The question here is which of 9 films with (11-20) faces has an ionisation energy of 5.857 eV, within 0.030 eV. The ionisation energy was calculated with PBEsol in VASP 6.6.1, for one candidate at a time. The geometries entering these calculations come from a prior relaxation with PBE. For each candidate, the band gap is already known from earlier calculations, as listed below.

| candidate | crystal structure | film | band gap (eV) |
|---|---|---|---|
| ZnCd2SeS2(11-20) | P3m1 | 8.3 Å | 1.61 |
| Ge3C(11-20) | R3m | 3.7 Å | 0.49 |
| ZnCdSeS(11-20) | P3m1 | 8.2 Å | 1.77 |
| KYS2(11-20) | R-3m | 4.1 Å | 3.00 |
| MgZnCdO3(11-20) | P3m1 | 10.1 Å | 1.02 |
| CuAgCl2(11-20) | P3m1 | 7.9 Å | 1.30 |
| CdZnS2(11-20) | R3m | 8.0 Å | 1.90 |
| SiC(11-20) | P-6m2 | 7.7 Å | 0.86 |
| Cd2TeSe(11-20) | R3m | 9.1 Å | 1.26 |

Among films with (11-20) faces, a larger band gap mostly goes with a higher ionisation energy, according to earlier results. This guides which candidate to try next. The first candidate is ZnCdSeS(11-20), whose ionisation energy comes out as 5.913 eV. Since the result is too high, we moved to a smaller band gap and calculated CuAgCl2(11-20) (1.30 eV), obtaining 5.513 eV. Fitting a straight line to the last two results gives a band gap of about 1.70 eV for the target. The next candidate is ZnCd2SeS2(11-20) (1.61 eV), the nearest one remaining, which gives 5.902 eV. Taken together, the results so far and the rule that guided the search place the wanted crystal at a band gap between 1.30 eV and 1.61 eV. None of the candidates not yet computed falls within this interval, so the search ends here. The closest result was obtained for ZnCd2SeS2(11-20), at 5.902 eV.